Which of 11 crystals of space group C2/m has a maximum zone-centre phonon frequency without LO shift of 134.4 cm⁻¹, within 20.0 cm⁻¹? To answer this, the candidates are calculated one at a time with MACE-MPA-0 in MACE.

For each candidate, the known mean atomic mass is listed below.

```
candidate,mean atomic mass (u)
AlAuS2,72
Li2AlGaO4,22
BaAu2PbO4,100
TaNb3C4,63
Fe2Co5,58
NbReGe4,95
HfV3O8,38
GaAuTe2,130
Cu3AuSn4,108
TlBiTeSe,155
Zr2Ta5C7,84
```

Among crystals of space group C2/m, the mean atomic mass and the maximum zone-centre phonon frequency without LO shift mostly move in opposite directions. So a higher mean atomic mass points to a lower maximum zone-centre phonon frequency without LO shift. This guides the next choice.

The first calculation is for BaAu2PbO4. Its maximum zone-centre phonon frequency without LO shift is 478.4 cm⁻¹. This is too high. So the next candidate should have a higher mean atomic mass. It is TlBiTeSe, with a mean atomic mass of 155 u. It gives 137.0 cm⁻¹. This crystal fits. Two runs were made in all.